Objective: the share of Th replaced by La at which ThCdIr (P-62m) has a volume per atom of 22.968 Å³, to within 0.030 Å³. Method: PET-OMat-S as implemented in UPET 0.3.1. Calculations are available only at the following settings: 0, 33.3, 66.7 and 100 %.

An initial run at 0 % gives 22.724 Å³. An extreme setting was tried first. Its result was too low, which leaves only the settings on one side of it. Of these, 66.7 % is run next and gives 23.239 Å³.

Taking the last two results as linear gives about 32 % for the target. The nearest available setting is 33.3 %, with 22.984 Å³. This agrees with the target within the tolerance. The search ends after three runs.